The aim is to identify, among 14 crystals that contain germanium, a crystal with a mean nearest-neighbour distance within 0.02 Å of 2.46 Å. The mean nearest-neighbour distance is obtained with PBE in GPAW for a single candidate at a time.

Known in advance for all candidates is the mean atomic mass, as listed here:

| candidate | mean atomic mass (u) |
|---|---|
| Zr2HfGeO8 (P-4m2) | 46.8 |
| Cu3GeTe (Pmmm) | 78.2 |
| TiFe6Ge6 (P6/mmm) | 63.0 |
| SiGe3 (R3m) | 61.5 |
| SiGe2C (R3m) | 46.3 |
| ZrWGe (P3m1) | 115.9 |
| Si5Ge3 (C2/c) | 44.8 |
| Ni2Ru2SiGe (P-6m2) | 70.0 |
| Si6Ge5Sn2C3 (C2) | 50.3 |
| SiGe4C3 (P-43m) | 44.3 |
| RbRu2Ge2 (Fddd) | 86.6 |
| Ge2SiN4 (Cc) | 32.8 |
| Si3Ge (C2/m) | 39.2 |
| MgGeN2 (P-6m2) | 31.2 |

Within crystals that contain germanium, earlier calculations show that a larger mean nearest-neighbour distance mostly accompanies a higher mean atomic mass. Candidates are chosen with this in mind.

The search begins with Ge2SiN4. Its mean nearest-neighbour distance is calculated to be 1.80 Å. A higher mean atomic mass is called for, as the last value was too low. For Cu3GeTe, with a mean atomic mass of 78.2 u, the calculation gives 2.46 Å. This crystal therefore meets the requirement, and the search ends.